A target band gap among crystals that contain tin

Which of 10 crystals that contain tin has a band gap of 1.4 eV, within 0.1 eV? We calculated the band gap for one candidate at a time with LDA in SIESTA. Relaxation of the structures had been done with PBEsol ahead of these runs. The candidates with their known mean atomic mass:

```
candidate          structure  mean atomic mass (u)
SiSn3C4                P-43m                  54.0
ZnSnP2                 I-42d                  61.5
Si2Ge2SnC               Imm2                  55.4
AgAuPd2Sn2              P3m1                 125.9
Ba3Sn2Te7             I4/mmm                 128.6
SiGeSn2O8                I-4                  38.8
GeSnO3      cubic perovskite                  47.9
Si2GeSn                  R3m                  61.9
CdSnPbSe3               I4mm                 112.5
Zn2GeSnN4                 Pc                  47.3
```

The choice is guided by earlier results for crystals that contain tin: in these, a higher mean atomic mass usually comes with a smaller band gap.

The first candidate is Si2Ge2SnC, with a band gap of 0.0 eV. The value is too low, so the next candidate, SiGeSn2O8, has a lower mean atomic mass (38.8 u). It yields 1.4 eV. This crystal matches the target of 1.4 eV, and the search stops.